### Searching over strain along [111] under uniaxial stress for a target volume per atom in MgO (rock salt)

The aim here is to find the strain along [111] under uniaxial stress that gives MgO (rock salt) a volume per atom of 9.531 Å³, within 0.010 Å³. I ran the calculations with PBEsol in VASP. Runs can be done at 0, +1, +2 and +3 % and at no other setting.

The first run, at +1 %, gave 9.392 Å³.

The current value is too low. Stretching a crystal usually gives it more volume, so I chose +2 % as the next setting. It gave 9.460 Å³.

The last two runs put the target at about +3.0 % on a straight line. At +3 %, the nearest available setting, I got 9.531 Å³.

Since this lies within the tolerance, no further runs were needed. The search took three runs in total.